I searched for the strain along [100] under uniaxial stress at which the minimum direct gap of Si4GeSnN8 (Pm) is 2.871 eV, give or take 0.010 eV, using PBE+D3 in SIESTA. Before these calculations, I relaxed the structures with PBE. Runs are possible at -2.4, -1.2, 0, +1.2 and +2.4 % and at no setting in between.

Starting at 0 %, the calculation gave 2.937 eV. Since the value was too high and a single run gives no direction, I tried -2.4 % next and got 2.994 eV. A linear estimate from the last two runs gives about +2.8 %. Running at +2.4 %, the nearest setting available, gave 2.775 eV. The target lies between the results at 0 % and +2.4 %, so I tried +1.2 %, which lies between them. It gave 2.869 eV. With that, the target of 2.871 eV is met within the tolerance, and the search is done.